Task: among 9 films with (001) faces, find one whose electron affinity is 3.628 eV, within 0.060 eV. The electron affinity comes from HSEsol calculations in VASP, done one at a time. Relaxation of the structures was done earlier, using r2SCAN.

Known values of the band gap, from earlier calculations, are listed for each candidate below.

```json
[
  {"candidate": "ScGaO3(001)", "crystal structure": "Pnma", "film": "10.0 Å", "band gap (eV)": 4.41},
  {"candidate": "YbS(001)", "crystal structure": "rock salt", "film": "11.3 Å", "band gap (eV)": 2.88},
  {"candidate": "MgTe(001)", "crystal structure": "rock salt", "film": "11.9 Å", "band gap (eV)": 1.38},
  {"candidate": "MgZnO2(001)", "crystal structure": "I4_1/amd", "film": "8.5 Å", "band gap (eV)": 2.90},
  {"candidate": "TiO2(001)", "crystal structure": "Pnma", "film": "9.0 Å", "band gap (eV)": 4.05},
  {"candidate": "YWN3(001)", "crystal structure": "C2/c", "film": "11.6 Å", "band gap (eV)": 2.57},
  {"candidate": "BeO(001)", "crystal structure": "P4_2/mnm", "film": "8.1 Å", "band gap (eV)": 7.01},
  {"candidate": "Ta2O5(001)", "crystal structure": "C2/c", "film": "13.4 Å", "band gap (eV)": 4.19},
  {"candidate": "CaTiO3(001)", "crystal structure": "Pnma", "film": "5.3 Å", "band gap (eV)": 4.50}
]
```

Previous results for films with (001) faces suggest a link: a larger band gap mostly comes with a smaller electron affinity. The choice of candidates follows this.

The search starts with ScGaO3(001), which gives 3.080 eV.

Since the value is too low, TiO2(001) is chosen next for its smaller band gap, 4.05 eV. It gives 3.626 eV.

The result meets the target value 3.628 eV. This crystal is the one sought, found after two runs.